This entry tracks a search for the strain along [001] under uniaxial stress that brings the density of BaO2 (I4/mmm) to 5.77 g/cm³, within 0.01 g/cm³, using HSE06 calculations in VASP. Bear in mind that we can only look at -3, -2, -1 and 0 %, since those are the settings for which runs can be done here.

At 0 %, the starting point, the result is 5.67 g/cm³.

The value so far is too low. Since stretching a crystal usually lowers its density, the next setting to try is -2 %, which gives 5.74 g/cm³.

A straight line through the last two runs reaches the target at about -2.9 %. The nearest available setting is -3 %, which gives 5.77 g/cm³.

The search is finished: the result lies within the tolerance, reached in three runs.